The task is to find the strain along [001] under uniaxial stress that gives ZrHfO4 (P-4m2) a density of 8.21 g/cm³, to within 0.01 g/cm³. The runs use PBE in VASP 6.6.1. Calculations are available only at the following settings: -1.5, -1, -0.5 and 0 %.

The search begins at −1 %, with a result of 8.18 g/cm³.

The value so far is too low. Since stretching a crystal usually lowers its density, the next run moves to −1.5 %, which gives 8.21 g/cm³. The search is complete, since the result now meets the target of 8.21 g/cm³ within the tolerance. It used two runs.